Among 11 films that contain aluminium, a crystal with an electron affinity of 3.820 eV within 0.060 eV is sought. The candidates are calculated one after another with PBE+D3 in SIESTA. The geometries used here had been obtained beforehand by relaxation with PBEsol.

The band gap of each candidate, known from earlier calculations, is listed in the following table.

```
candidate,crystal structure,film,band gap (eV)
InAlN2(11-20),P3m1,9.9 Å,1.1
AlGa2P3(100),I-4m2,7.7 Å,1.3
Al2O3(100),C2/m,11.5 Å,4.4
GaAlN2(100),Pmn2_1,9.4 Å,2.5
AlIn2SbAs2(010),Imm2,8.6 Å,0.8
Al3AsP2(11-20),P3m1,3.9 Å,2.2
AlBN2(11-20),R3m,8.5 Å,2.4
GaAlAs2(11-20),P3m1,10.0 Å,1.4
Al2Ga3As5(010),Cm,8.1 Å,1.1
Al3Ga2SbAs4(11-20),R3m,8.2 Å,0.9
Al4GaSb3P2(11-20),R3m,4.2 Å,1.6
```

In earlier results for films that contain aluminium, crystals with a larger band gap were mostly found to have a smaller electron affinity, and this was taken into account in choosing the next candidate. For Al2O3(100), the first crystal calculated, the electron affinity comes out as 2.546 eV. The result lies below the target. Accordingly, Al4GaSb3P2(11-20), whose band gap of 1.6 eV is smaller, is calculated next and gives 3.543 eV. A linear estimate from the two most recent results suggests a band gap of roughly 0.8 eV. The closest candidate left is AlIn2SbAs2(010), at 0.8 eV, which yields 3.795 eV. The target of 3.820 eV is reached within the tolerance, and the search was completed after three runs with this crystal.